We determine the pressure for which the product of resistivity and mean free path of RhO2 (rutile) comes to 11.052 ×10⁻¹⁶ Ω m², within 0.007 ×10⁻¹⁶ Ω m², by a sequence of calculations with r2SCAN in the unnamed plane-wave code. At settings other than 0, 1.5, 3 and 6 GPa, no runs could be done.

Starting at 0 GPa, one obtains 11.089 ×10⁻¹⁶ Ω m². The value from the first run is too high, and that run used the extreme setting. Accordingly, the search continues on the one remaining side with 3 GPa, which gives 11.035 ×10⁻¹⁶ Ω m². A straight line through the last two runs reaches the target at about 2.1 GPa. The nearest available setting is 1.5 GPa, which gives 11.053 ×10⁻¹⁶ Ω m². With this value the tolerance is met, and the search is complete.

All runs of this section are collected in the following table in chronological order.

| pressure (GPa) | resistivity × mean free path (×10⁻¹⁶ Ω m²) |
|---|---|
| 0 | 11.089 |
| 3 | 11.035 |
| 1.5 | 11.053 |